This search looks for the pressure that gives LiGe2BiO6 (P4/mmm) a lattice parameter a of 3.7518 Å. The tolerance is 0.0040 Å. Each run uses PBE in VASP 6.6.1. Only 0, 3, 6, 9 and 12 GPa can be used. Other settings are not available for runs.

The search starts at 0 GPa. The result is 3.7733 Å.

So far the result is too high. Since pressure usually shortens the lattice parameters, the search moves to 6 GPa. That run gives 3.7326 Å.

A straight line through the last two runs reaches the target at about 3.2 GPa. The nearest available setting is 3 GPa. It gives 3.7520 Å.

The target is met. The search ends here, after three runs.